This entry seeks the thickness of a film with (110) faces at which LiPb (CsCl type) has a work function of 3.738 eV. A deviation of 0.020 eV is accepted. The runs use PBE in GPAW. The permitted settings are 7.6, 12.6, 17.6 and 22.7 Å. Runs at other settings are not possible.

The search starts at 7.6 Å. The value there is 3.912 eV. The opening run used the extreme setting at one end. Its value lay above the target. The remaining candidates all lie on one side of it. Of these, 12.6 Å comes next. It yields 3.751 eV. The run at 12.6 Å gives 3.751 eV. This is close enough to 3.738 eV. In total, two runs were needed.